To find the biaxial strain in the (001) plane at which ZrS3 (P2_1/m) has a minimum direct gap of 1.448 eV (within 0.020 eV), I did a series of r2SCAN+rVV10 runs with VASP 6.6.1. Bear in mind that the structures were relaxed with a different method, r2SCAN+D3(BJ), before these runs. I should mention that I'm limited to -2, -1, 0, +1 and +2 %, and runs at any other setting aren't possible.

Starting at +2 %, I obtained 1.603 eV. The first run used a setting at one end of the range, and its result was too high. That leaves only the settings on one side, so I tried 0 % next, which gave 1.539 eV. Going by a straight line through the two most recent runs, the target should lie near −2.8 %. I used the nearest available setting, −2 %, which gave 1.289 eV. Drawing a straight line through the last two results gives about −0.7 % for the target. The closest setting I could use was −1 %, and there the result was 1.447 eV. That falls within the tolerance, so no further runs were needed.